Search over share of Zn replaced by Mg for a target formation energy of Zn3CdO4 (Amm2)

This search looks for the share of Zn replaced by Mg that gives Zn3CdO4 (Amm2) a formation energy of -2.3455 eV/atom, within 0.0500 eV/atom. All runs use MACE-MPA-0+D3(BJ) in MACE. The choice is limited to 0, 33.3, 66.7 and 100 %. Runs at other settings are not possible.

At 33.3 %, the first calculation gives -1.7300 eV/atom. Above target. With one point the trend is unknown, so 66.7 % is tried next. Result: -2.0468 eV/atom. The last two points on a straight line give about 98 % for the target. The run goes to 100 %, the nearest option, and gives -2.3631 eV/atom. This is within the tolerance. The search ends here.